The question for SnO2 (P6_3mc) is at which number of layers its band gap reaches 1.3 eV, within 0.1 eV. We answer it with LDA calculations in CP2K 2026.2. The available settings are 1, 2, 3 and 5 layers, and any answer must come from this list.

A first run at 1 layer yields 2.8 eV. The first run already used the setting at the end of the range, and its value came out too high. Only settings on one side remain, so the next run used 3 layers, which gave 1.8 eV. We are closer but not there yet, so we continued in the same direction to 5 layers. It gives 1.4 eV. The value is within the tolerance, and we stopped the search at this point, after three runs in total.